This section determines the biaxial strain in the (001) plane at which the mean nearest-neighbour distance of ZrTaNb2Si8 (C222) reaches 2.609 Å, within 0.002 Å. The question is answered by calculations with r2SCAN in VASP. For this purpose, computations are limited to the values 0, +1.2, +2.4 and +3.6 %.

An initial calculation at 0 % yields 2.569 Å. The result so far is too low. The relation that stretching a crystal usually moves its atoms apart determines the side on which the search continues, and the calculation at +1.2 % yields 2.591 Å. The last two runs, joined by a straight line, indicate the target at roughly +2.2 %. The closest setting that can be used is +2.4 %, where the result is 2.604 Å. The last run approached the target but did not reach it. Continuing in the same direction, a calculation at +3.6 % returns 2.610 Å. The target is thereby reached within the tolerance, and the search closes after four runs.